Finding a crystal with a given band gap among crystals that contain manganese

The candidates are 13 crystals that contain manganese. The goal is a band gap of 1.61 eV, within 0.10 eV. We calculate the band gap of one candidate after another, with HSEsol in VASP. The crystal structures were relaxed beforehand with a different method, r2SCAN. The mean atomic mass of each candidate is already known:

\begin{tabular}{lrr}
\hline
candidate & structure & mean atomic mass (u) \\
\hline
MgMnO2 & P2\_1/m & 28 \\
MnH4Cl2O2 & C2/m & 18 \\
Ba2MnWO6 & Fm-3m & 61 \\
MnCu2SiS4 & Pmn2\_1 & 42 \\
Ba2MnTeO6 & Fm-3m & 55 \\
SrMnSbF & P4/nmm & 71 \\
Na2MnO3 & C2/m & 25 \\
SrMnSn & P4/nmm & 87 \\
MgMnO2 & C2/m & 28 \\
Mn2Cu4SiGeS8 & Pm & 45 \\
MnWO4 & P2/c & 50 \\
Mn2TeSe & P4/mmm & 79 \\
MnGeO3 & R3c & 35 \\
\hline
\end{tabular}

We choose by mean atomic mass. For crystals that contain manganese, a higher mean atomic mass has mostly gone with a smaller band gap. Start with SrMnSn. The result is 0.21 eV. The value is too low. A lower mean atomic mass should help, so we try Ba2MnWO6 (61 u). It gives 2.34 eV. The last two results give a straight line. The target lies at a mean atomic mass of about 70 u. Of the candidates left, SrMnSbF is closest (71 u). It gives 1.61 eV. This crystal matches the target. The search ends.